A target band gap and where to find it among crystals that contain cadmium

Here 9 crystals that contain cadmium are checked one at a time for a band gap of 0.707 eV, to within 0.100 eV, using PBE in GPAW. The crystal structures were relaxed beforehand with r2SCAN.

Already known for all candidates is the mean atomic mass, listed below.

| candidate | mean atomic mass (u) |
|---|---|
| CdP2 (I4_122) | 58.1 |
| CdF2 (fluorite) | 50.1 |
| CdO (rock salt) | 64.2 |
| CdHgS2 (P4/mmm) | 94.3 |
| CdSiGeSnO7 (P1) | 40.3 |
| CdSi2SnO7 (C2) | 36.3 |
| CdCu2SiTe4 (I-42m) | 97.2 |
| CdPbTe2 (P3m1) | 143.7 |
| MgZn4CdO6 (P2/m) | 41.2 |

The choice is guided by earlier results for crystals that contain cadmium. There, crystals with a higher mean atomic mass mostly had a smaller band gap.

Candidate one is CdO, which gives 0.000 eV. The result is too low. We move to MgZn4CdO6, whose mean atomic mass is lower at 41.2 u, and get 0.706 eV. This is the crystal we were looking for, so the search stops here.